**Adjusting biaxial strain in the (001) plane to reach a target bulk modulus in BN (zinc blende)**

A series of PBEsol calculations in Quantum ESPRESSO was undertaken to establish the biaxial strain in the (001) plane at which the bulk modulus of BN (zinc blende) lies within 2.0 GPa of 364.8 GPa. Calculations can be carried out only at the following settings: -0.5, 0, +0.5 and +1 %.

The initial run was made at +0.5 % and produced 374.9 GPa. The value exceeds the target, but from one run it cannot be told which way to go. A second calculation at 0 % was carried out for this reason and yielded 385.6 GPa. On a straight-line estimate through the last two results, the target lies at about +0.97 %. The next run was therefore made at +1 %, the nearest possible setting, and gave 364.4 GPa. The search is therefore complete, having required three runs in total.